TiTaAl2 (Pmmm): the pressure needed for a target lattice parameter a

Calculations with r2SCAN+rVV10 in VASP 6.6.1 determine at which pressure the lattice parameter a of TiTaAl2 (Pmmm) reaches 2.816 Å, to within 0.002 Å. No setting other than 0, 1.5, 3 and 6 GPa can be run.

Starting at 0 GPa, the value is 2.824 Å. So far the result is too high. Because pressure usually shortens the lattice parameters, the search moves to 3 GPa. The result there is 2.806 Å. A straight line through the last two runs reaches the target at about 1.3 GPa. The nearest available setting, 1.5 GPa, gives 2.815 Å. Result: 1.5 GPa, giving 2.815 Å, which meets the target after three runs.